Runs with PBE in GPAW determine at which strain along [100] under uniaxial stress the uniaxial stress of Al3CoCuRu (Amm2) comes to 1.6 GPa, within 0.4 GPa. The available settings are limited to -2.4, -1.2, +1.2 and +2.4 %.

A first run at +2.4 % gives 3.4 GPa. Because more stretching needs more tensile stress, a value that is too high points to the next setting, −1.2 %. It gives −1.8 GPa. A straight line through the last two runs reaches the target at about +1.2 %. The nearest available setting, +1.2 %, gives 1.7 GPa. This lies within the tolerance, and the search is complete.